## Finding the biaxial strain in the (001) plane that gives Na4BrCl3 (Pm-3m) a chosen volume per atom

The volume per atom of Na4BrCl3 (Pm-3m) depends on the biaxial strain in the (001) plane. We look for the biaxial strain in the (001) plane that gives 23.5 Å³, within 0.1 Å³. For this we run PBEsol calculations in VASP. The calculations can be done only at 0, +1.5, +3 and +4.5 %.

The first setting tried is 0 %. It yields 22.9 Å³. So far the result is too low. Since stretching a crystal usually gives it more volume, we move to +3 %. The result is 24.1 Å³.

Draw a straight line through the last two results. It meets the target near +1.5 %. The closest setting we can use is +1.5 %, which gives 23.5 Å³. This result matches 23.5 Å³ within the tolerance. So the search is complete.

Every run from this section appears in the following table. The rows follow the order of the runs.

\begin{tabular}{lr}
\hline
strain (\%) & volume per atom (Å³) \\
\hline
0 & 22.9 \\
3 & 24.1 \\
1.5 & 23.5 \\
\hline
\end{tabular}